The aim is the share of Rb replaced by K that brings the density of Rb2ClF (Pma2) to 2.685 g/cm³ within 0.040 g/cm³. The calculations use PBE+D3(BJ) in CP2K. Calculations are available only at 0, 25, 75 and 100 %.

A first run at 0 % returns 2.949 g/cm³. At the extreme setting the first result was too high, which leaves settings on one side only. The next run, at 25 %, gave 2.710 g/cm³. This result lies within the tolerance, which ends the search after two runs.